**The density of crystals of space group Pm-3m: locating a target value**

This example searches among 10 crystals of space group Pm-3m. The goal is a density of 13.733 g/cm³, within 0.300 g/cm³. Each run calculates one candidate with MACE-MPA-0 in MACE.

We start from the mean atomic mass, which is known for all candidates:

| candidate | mean atomic mass (u) |
|---|---|
| Ce3ZrO8 | 53.30 |
| Ca3SbN | 51.20 |
| Ge4Se3S | 69.94 |
| Hf3CrN4 | 80.44 |
| ZnCo3N | 51.24 |
| Ca3SnO | 50.99 |
| Mg3PbS4 | 51.04 |
| Sr3SnO | 79.51 |
| Hf4CN3 | 96.00 |
| Mg3SnO | 41.52 |

What do earlier results tell us? For crystals of space group Pm-3m, the density is mostly higher when the mean atomic mass is higher. We pick candidates with this in mind.

1. Start with Mg3PbS4. Its density is 4.104 g/cm³.
2. Too low. We move to a higher mean atomic mass and choose Hf4CN3 (96.00 u). This gives 13.581 g/cm³.

This is the crystal sought. We found it after two runs.